The aim here is to find the biaxial strain in the (0001) plane at which WTeSe (P6_3mc) has a strain normal to the plane of -0.43 %, give or take 0.06 %. Each run uses PBE+D3(BJ) in the unnamed plane-wave code. Runs can be done only at -1.5, -0.75, +0.75 and +1.5 %, and at no other settings.

We start at +0.75 %, which gives -0.31 %. The value so far is too high. Since a crystal that is stretched in a plane usually gets thinner across it, the next run uses +1.5 %, which gives -0.61 %. This one has no exact answer. +0.75 % and +1.5 % sit next to each other and their results enclose -0.43 %, but both are outside the tolerance. +0.75 % gives the closest value, -0.31 %. Drawing a straight line between the two results, the target would be reached at around +1.05 %.